We look for a crystal among 8 films with (001) faces that contain sulfur whose electron affinity is 2.7 eV, to within 0.1 eV. Candidates are calculated one by one with PBE in Quantum ESPRESSO 7.5.

The table below lists the band gap of each candidate, taken from earlier calculations.

| candidate | crystal structure | film | band gap (eV) |
|---|---|---|---|
| MgS(001) | rock salt | 10.4 Å | 2.913 |
| Hf2S3O(001) | P2_1 | 19.7 Å | 1.432 |
| Lu2Sc2SO5(001) | – | 12 Å, S at the surface | 1.687 |
| ZrSO(001) | P2_13 | 11.5 Å | 1.973 |
| KMnS2(001) | C2/c | 4.9 Å | 0.953 |
| Ti3S2O4(001) | – | 9 Å, S at the surface | 0.637 |
| Li2SO4(001) | P2_1/c | 8.0 Å | 5.699 |
| Co2SbAsS2(001) | P2_1 | 11.5 Å | 0.241 |

Earlier results for films with (001) faces that contain sulfur show that those with a larger band gap mostly have a smaller electron affinity. This guides the choice of the next candidate.

The search begins with ZrSO(001), and the result is 2.9 eV. The result lies above the target, so the search moves to a larger band gap. MgS(001), at 2.913 eV, gives 2.7 eV. So this is the crystal that was looked for, and no further candidates need to be checked.